Task: find the biaxial strain in the (111) plane at which LiGa3 (Cu3Au type) has a mean nearest-neighbour distance of 2.84 Å, give or take 0.01 Å. Each run uses PBE in GPAW 26.7.0. Only a fixed set of settings is allowed: -2.4, -1.6, -0.8 and 0 %.

To begin, we take 0 %. This yields 2.89 Å.

The result so far is too high. Physics gives a guide here: stretching a crystal usually moves its atoms apart. Following it, we choose −1.6 % and obtain 2.84 Å. That is close enough to 2.84 Å. The search stops after two runs.